The aim here is to find the share of Ni replaced by Cu at which the Young's modulus of Ni (fcc) reaches 190.75 GPa, within 5.00 GPa. Calculations with MEAM in LAMMPS 22 Jul 2025 provide the answer. Because runs can only be performed at 0, 25, 50, 75 and 100 %, the question comes down to choosing among these settings.

To begin with, a run at 25 % gives 212.83 GPa. The result lies above the target. To find out which way to go, a second run is made at 50 %, and it gives 187.28 GPa. That falls inside the tolerance, which brings the search to a close. An interpolation between the runs puts the point of exactly 190.75 GPa at roughly 46.6 %.